This entry records a search for the pressure at which Au4SnPbP4 (Amm2) attains a density of 9.88 g/cm³ to within 0.04 g/cm³, using PBE in SIESTA 5.4.2. For this question the available runs cover 0, 1, 2 and 4 GPa only.

Starting at 0 GPa, the calculation gives 9.57 g/cm³. Given that pressure raises the density, a result that is too low calls for a move toward 1 GPa. The run there gives 9.69 g/cm³. Taking a straight line through the previous two runs, the target falls at about 2.6 GPa, and the closest setting that can be used, 2 GPa, produces 9.80 g/cm³. The last step went the right way but not far enough, so the next run is at 4 GPa, further on, and gives 10.00 g/cm³. The search ends without a setting inside the tolerance. The target of 9.88 g/cm³ lies between the results for 2 GPa and 4 GPa, which are neighbours among the available settings, but both miss it. The closest is 2 GPa, with 9.80 g/cm³. Interpolating linearly between them places the target at roughly 2.8 GPa.